Among 11 crystals of two elements, which one has a band gap close to 3.36 eV? We accept anything within 0.30 eV. Each run is an evGW0@r2SCAN calculation in VASP. Before these calculations, the crystal structures had been relaxed. The method for that was r2SCAN.

For each candidate, the mean atomic mass is already known. Here it is:

```
candidate	structure	mean atomic mass (u)
CdP2	Pna2_1	58
Si4Sn	C2/m	46
MgTe	P4_2/mnm	76
GeO2	Fd-3m	35
PbSe2	Pbcn	122
SiC	P4_2/mnm	20
SiO2	C222_1	20
SiC	P6_3mc	20
ZnS	R3m	49
Al2O3	Cmcm	20
SiSn	zinc blende	73
```

Here is a rule of thumb for crystals of two elements. When the mean atomic mass is higher, the band gap is mostly smaller. Earlier results support this, and we use it to choose.

The first candidate is CdP2. Its band gap comes out at 2.20 eV.

The result is too low, so the next mean atomic mass should be lower. Si4Sn has 46 u. It gives 0.66 eV.

The rule of thumb fails for Si4Sn. Its result is further from the target. The mean atomic mass is only part of the picture. We fell short. So we pick SiC (P4_2/mnm), which has a lower mean atomic mass of 20 u. The result is 3.10 eV.

This meets 3.36 eV within the tolerance. So the search has found its crystal.